For Si3GeSnC3 (P3m1), the question was which pressure would bring the volume per atom to 13.103 Å³, within 0.050 Å³. Runs with GFN1-xTB in tblite were made to settle it. Only 0, 3, 6, 9 and 12 GPa were open to calculation, so the answer had to be chosen from among these values.

Starting at 6 GPa, we found 13.530 Å³. Given a value that was too high, and given that pressure lowers the volume per atom, the search moved to 9 GPa. The calculation returned 13.297 Å³. According to a straight line through the two latest points, the target lay near 11.5 GPa. A run at 12 GPa, as close to this as possible, gave 13.084 Å³. The value was within the tolerance of the target, which ended the search.

For reference, the runs were tabulated as follows, in the sequence in which they were performed.

| pressure (GPa) | volume per atom (Å³) |
|---|---|
| 6 | 13.530 |
| 9 | 13.297 |
| 12 | 13.084 |